It was to be found at which strain along [11-20] under uniaxial stress the maximum zone-centre phonon frequency without LO shift of Ga2In2Se3S (P3m1) comes to 294.71 cm⁻¹, within 0.60 cm⁻¹. For this, calculations were run with PBE+D3(BJ) in the unnamed plane-wave code. The answer has to be looked for among -3, -2, -1 and 0 %, since runs are possible at these settings only.

A first run was made at 0 % and gave 290.63 cm⁻¹. Since the first run already used an extreme setting and its value came out too low, the search could only continue in one direction. The next run was made at −1 %, which gave 293.63 cm⁻¹. The last step went the right way but not far enough, so −3 %, further on, was run next. It gave 299.73 cm⁻¹. The results at −3 % and −1 % lie on either side of the target. A run at −2 %, in between, gave 296.66 cm⁻¹. The target of 294.71 cm⁻¹ could not be met within the tolerance. It falls between the results for −2 % and −1 %, two neighbouring settings, and of these −1 % is closer, with 293.63 cm⁻¹. Interpolating linearly between the two results places the target at about −1.4 %.